At which biaxial strain in the (0001) plane does ZrTiPb2O6 (R3m) attain a density of 8.078 g/cm³, to within 0.010 g/cm³? This was determined from r2SCAN calculations performed with the unnamed plane-wave code. Calculations are available only at the following settings: -1, -0.5, 0, +0.5 and +1 %.

We began at 0 %, which yields 7.974 g/cm³. It is known that stretching a crystal usually lowers its density. As the value so far was too low, the search moved to -0.5 %, where the result was 8.026 g/cm³.

From a linear estimate based on the last two runs, the target should be reached near -1.00 %. The run at -1 %, the nearest available setting, gives 8.078 g/cm³. The result is within the tolerance, so no further runs were required.